In this section I look among 8 crystals of space group Pm for one whose mean nearest-neighbour distance is 2.6251 Å, to within 0.0300 Å. Each candidate was calculated in turn with PET-MAD-S 1.6, using UPET. The table below gives the mean atomic mass of every candidate, which was known before the search began.

| candidate | mean atomic mass (u) |
|---|---|
| TaNbO5 | 51 |
| LaZr3Si4 | 66 |
| Si4GeSn2C5 | 40 |
| In4Sb2AsP | 101 |
| AlGa2InSbAs3 | 78 |
| Zr2TiPdSi4 | 56 |
| Si5Ge6Sn | 58 |
| Al3GaSb3As | 74 |

My choice is guided by earlier results for crystals of space group Pm, in which those with a higher mean atomic mass mostly also show a larger mean nearest-neighbour distance.

For Si5Ge6Sn, the first candidate, I obtain 2.4140 Å. As the value is too low, I went on to Al3GaSb3As, whose mean atomic mass of 74 u is higher. The calculation gives 2.5747 Å. A linear estimate from the last two results places the target near a mean atomic mass of 79 u. The closest remaining candidate is AlGa2InSbAs3 (78 u), which gives 2.4984 Å. Against the tendency I had assumed, AlGa2InSbAs3 moves the value away from the target. This shows that the mean atomic mass does not determine everything. The search continues. As the value is too low, I went on to In4Sb2AsP, whose mean atomic mass of 101 u is higher. The calculation gives 2.6478 Å. The search is over: this is the crystal that meets the target of 2.6251 Å.